## Pressure as a control on the volume per atom of MgCdSeS (P3m1)

This search looks for the pressure that brings the volume per atom of MgCdSeS (P3m1) to 25.449 Å³ within 0.100 Å³. All runs use WC in Quantum ESPRESSO. The available settings were limited to 0, 1.5, 3 and 6 GPa.

With the setting at 6 GPa, the first result is 23.241 Å³. It is known that pressure lowers the volume per atom. With the current value too low, this points to 1.5 GPa, and the result there is 24.792 Å³. From a linear estimate through the last two runs, the target lies near -0.4 GPa, so the next run is at 0 GPa, the closest setting available. It gives 25.452 Å³. Here the target of 25.449 Å³ is met within the tolerance, after three runs in total.